The exercise asked at which share of Si replaced by Ge the formation energy of SiO2 (P6_3/mmc) reached -2.94 eV/atom, within 0.07 eV/atom. Calculations with LDA in the unnamed code were used to answer it. Calculations were limited to the settings 0, 25, 50, 75 and 100 %.

We began at 100 % and obtained -1.72 eV/atom.

With the first run at the end of the available range and its result too high, every remaining candidate lay on one side. We took 75 % next and obtained -2.06 eV/atom.

The linear estimate from the last two runs was about 10 %. The closest setting available was 0 %, and it gave -3.10 eV/atom.

Since the results at 0 % and 75 % bracketed the target, we tried 50 %, which lies between them, and obtained -2.41 eV/atom.

With the target between the values at 0 % and 50 %, the next setting was 25 %, in between. It gave -2.74 eV/atom.

The settings 0 % and 25 % were neighbours, and the target of -2.94 eV/atom lay between their results. Neither result fell within the tolerance, so the search ended without a match. The closer of the two was 0 %, with -3.10 eV/atom. A straight line between the two results reached the target at about 11 %.